Using SevenNet-0+D3(BJ) in SevenNet, we calculate the maximum zone-centre phonon frequency without LO shift of 11 crystals of three elements one by one until one reaches 569.91 cm⁻¹ within 20.00 cm⁻¹.

The mean nearest-neighbour distance of each candidate is known from earlier calculations:

| candidate | structure | mean nearest-neighbour distance (Å) |
|---|---|---|
| Ge3CO8 | C2 | 1.611 |
| Sr2Cl2O | Cmmm | 2.697 |
| KAlF4 | Cmmm | 1.940 |
| Bi3AsO7 | P-1 | 2.011 |
| CdSe3C | R-3c | 2.045 |
| Bi3As5O12 | P1 | 1.853 |
| NaBeSb | P6_3/mmc | 2.680 |
| Ga4SeS3 | Cm | 2.358 |
| ScInO3 | R3m | 2.092 |
| MoTeSe | R3m | 2.603 |
| Zn5SeS4 | Imm2 | 2.342 |

Among crystals of three elements, a larger mean nearest-neighbour distance has mostly gone with a lower maximum zone-centre phonon frequency without LO shift in earlier results, and the choice follows this.

Starting with KAlF4, we obtain a maximum zone-centre phonon frequency without LO shift of 737.43 cm⁻¹. This is too high, so next is a crystal with a larger mean nearest-neighbour distance: ScInO3, with 2.092 Å. It gives 578.36 cm⁻¹. This is the crystal that was looked for, and the search ends.